Matching a set band gap within crystals that contain aluminium

Among 13 crystals that contain aluminium, a band gap of 2.702 eV (tolerance 0.060 eV) is sought. Each candidate is calculated in turn with rev-vdW-DF2 using CP2K. The crystal structures had been relaxed beforehand with r2SCAN. For all candidates, the mean atomic mass is known beforehand:

```
candidate             mean atomic mass (u)
TiAlMo2C2 (P6_3/mmc)                    48
YAlIn2N4 (C2/m)                         50
Al2InSb3 (P3m1)                         89
AlInAsP (Pm)                            62
Al5InN6 (Cm)                            28
Sc2AlInN4 (Pmm2)                        36
ZnAl2SnN4 (Pm)                          37
Al2CuIr (Cmme)                          77
Al2Cu (I4/mmm)                          39
Y3AlInN5 (Imm2)                         48
Sc4AlGaIn2N8 (Fmm2)                     39
Zr3Hf3AlSn (R3)                        119
GaAlSb2 (Cm)                            85
```

Earlier results for crystals that contain aluminium show that those with a higher mean atomic mass mostly have a smaller band gap. This guides the choice.

The search starts with ZnAl2SnN4, which gives 1.003 eV. The result falls short of the target. Next is a crystal with a lower mean atomic mass, Al5InN6 (28 u), which gives 2.680 eV. It matches the target of 2.702 eV. Search complete after two runs.